### Zn3Te2Se (Cm): finding the share of Zn replaced by Ga that gives the wanted lattice parameter a

This report tracks a search: we vary the share of Zn replaced by Ga for Zn3Te2Se (Cm) until its lattice parameter a reaches 15.6486 Å within 0.0060 Å, calculating with PET-OMat-S+D3(BJ) in UPET 0.3.1. We restrict the search to 0, 5.56, 8.33 and 16.67 %, since the setup allows runs at these settings only.

The first run, at 0 %, gives 15.6047 Å.

Because the first run starts at the end of the available range and falls short of the target, the search continues only on the remaining side. Setting 5.56 % follows and yields 15.6297 Å.

Drawing a straight line through the last two results, we expect the target at about 9.8 %. The closest setting we can use is 8.33 %, which gives 15.6588 Å.

Neither 5.56 % nor 8.33 % reaches the tolerance, although 15.6486 Å lies between their results. The search therefore stops with 8.33 % as the nearest setting, giving 15.6588 Å, and estimates by a straight line that the target falls at about 7.4 %.